Worked solution: matching the electron affinity of AlCl3 (single layer) by choice of biaxial strain in its plane

Problem: at which biaxial strain in its plane does the electron affinity of AlCl3 (single layer) reach 1.623 eV, within 0.010 eV? I answer this with PBE0@PBE calculations in GPAW 26.7.0. I took the crystal structures from earlier relaxations with r2SCAN. Only the following settings can be computed: -1, 0, +1 and +2 %.

I start at 0 %, which gives 1.411 eV. The result falls short of the target. I do not yet know the direction, so I try +2 % next, giving 1.622 eV. With this I have met the target of 1.623 eV after two runs.